For ZrHfTi2Si4 (Pm), the strain along [010] under uniaxial stress is varied until the volume per atom comes within 0.010 Å³ of 15.958 Å³, with each setting calculated in UPET at the PET-OMAD-S level. Runs are possible at the following settings only: -1.5, 0, +1.5 and +3 %.

The initial setting is 0 %, for which the calculation gives 15.861 Å³. The next setting is +3 %, since the value so far is too low and stretching a crystal usually gives it more volume. The run with +3 % returns 16.069 Å³. The last two runs are joined by a straight line, which meets the target at roughly +1.4 %. A run at +1.5 %, the nearest available setting, yields 15.962 Å³. The search therefore ends, the target of 15.958 Å³ having been reached within the tolerance after three runs.